The task in this exercise is to find the strain along [11-20] under uniaxial stress that brings the volume per atom of AlN (wurtzite) to 10.528 Å³, to within 0.009 Å³, using PET-OMat-S as implemented in UPET 0.3.1. Calculations are available only at the following settings: -2.25, -1.5, -0.75 and 0 %.

To start, we try 0 %, which gives 10.634 Å³. The value so far is too high. Because stretching a crystal usually gives it more volume, the next setting should lie on the side this indicates, so we try −0.75 %. It gives 10.590 Å³. Next, a straight line through the two latest points suggests about −1.81 %. The nearest available choice, −1.5 %, yields 10.546 Å³. Moving further in the same direction, to −2.25 %, we obtain 10.500 Å³. No setting meets the target of 10.528 Å³. Its value falls between the results for −2.25 % and −1.5 %, which are neighbours, but both miss it. Of the two, −1.5 % comes closest at 10.546 Å³, and linear interpolation places the target at about −1.79 %.